We want to find the biaxial strain in the (11-20) plane at which V2O3 (R-3c) has a density of 4.650 g/cm³, give or take 0.004 g/cm³. To get there, we run MACE-MPA-0 in MACE. We can only run it at -1, -0.5, 0, +0.5 and +1 %, so those are the settings to pick from.

First try: 0 %, which gives 4.672 g/cm³.

So far the result is too high. The physics helps here: stretching a crystal usually lowers its density. Following that, we pick +1 %, which comes out at 4.629 g/cm³.

From a straight line through the last two runs, the target should be around +0.51 %. We run at +0.5 %, the nearest available setting, and get 4.650 g/cm³.

This result meets the target within the tolerance, and with three runs made, we're finished.

For reference, this is the full list of runs, kept in the order we ran them.

```
strain (%)  density (g/cm³)
0                     4.672
1                     4.629
0.5                   4.650
```